The task: among 14 crystals of space group R-3m, find one with a density of 2.6 g/cm³, within 0.3 g/cm³. Each candidate takes a PBE calculation in VASP, run one after another. Each candidate's mean atomic mass is already available:

\begin{tabular}{lr}
\hline
candidate & mean atomic mass (u) \\
\hline
Al2GaN3 & 28 \\
Ge2SbO3 & 53 \\
Al3O4 & 21 \\
CdMo2 & 101 \\
Be3Cd2O3 & 37 \\
La3O2 & 90 \\
Sr & 88 \\
Tl2H3 & 82 \\
TaBr5 & 97 \\
Zr3SiO & 64 \\
FePt4 & 167 \\
Ba2TeS & 109 \\
BeHg & 105 \\
Be4S & 14 \\
\hline
\end{tabular}

Earlier results show a rule for crystals of space group R-3m: if the mean atomic mass is higher, the density is mostly higher too. The choice follows this rule.

Starting with TaBr5, we get a density of 3.6 g/cm³.

The result is above the target, so we move to a lower mean atomic mass. The crystal Sr, at 88 u, gives 2.6 g/cm³.

That matches 2.6 g/cm³ closely enough, and we have found our crystal.